### Search over number of layers for the electron affinity of MoSe2 (P6_3/mmc)

Target: electron affinity of 3.434 eV for MoSe2 (P6_3/mmc), within 0.020 eV. Setting to vary: number of layers. Calculations with PBE0@PBE in GPAW. Crystal structures: relaxed with PBE+D3(BJ) first. The values here were calculated on those. Settings are limited to 1, 2, 3 and 5 layers. Other values cannot be run.

Initial setting 5 layers. Got 3.521 eV. The first run used the setting at one end of the range. Its value was too high. Only settings on one side are left, so 3 layers is next. It gives 3.445 eV. That is within the tolerance. We stop here.